**Tuning the minimum direct gap of SiGeO4 (Cmmm) by biaxial strain in the (001) plane**

At which biaxial strain in the (001) plane does SiGeO4 (Cmmm) have a minimum direct gap of 2.980 eV? Tolerance 0.010 eV. Runs use PBE+SOC in GPAW 26.7.0. Note on geometry. Relaxed earlier with PBEsol, a different method. We can compute at 0, +0.8, +1.6 and +2.4 % and at no other settings.

First run at 0 %: 3.078 eV.

Too high at the first run, which sat at the edge of the settings. So we can only go one way. The next run uses +1.6 %. Result: 2.884 eV.

A line through the last two points hits the target near +0.81 %. Closest option is +0.8 %. Got 2.976 eV.

This meets the target of 2.980 eV. Done after three runs.